This brief seeks the biaxial strain in the (001) plane that brings the strain normal to the plane of In5AsP2N2 (I-4m2) to 2.78 % within 0.30 %, using PBEsol in CP2K. The available settings are limited to -2, -1, +1 and +2 %.

At +2 %, the first result is -2.63 %.
The value so far is too low. Since a crystal that is stretched in a plane usually gets thinner across it, the next setting is +1 %, which gives -1.28 %.
A straight line through the last two runs reaches the target at about -2.0 %. The nearest available setting is -2 %, which gives 2.59 %.
This is within the tolerance, so the search ends.